The question is at which strain along [110] under uniaxial stress the minimum direct gap of KMgF3 (cubic perovskite) reaches 7.548 eV, within 0.010 eV. We answer it with PBE calculations in Elk. Structural relaxation was done separately, with PBEsol, ahead of the calculations reported here. Keep in mind that the calculations are available at -1.5, 0, +1.5 and +3 % and at no other settings.

Starting at 0 %, we obtain 7.651 eV. That is too high, and a single run does not tell us which way to move. A second run at -1.5 % gives 7.669 eV. That moved away from the target. We switch to the other side and run at +1.5 %, which gives 7.550 eV. This is acceptably close to the target of 7.548 eV, so the search is complete.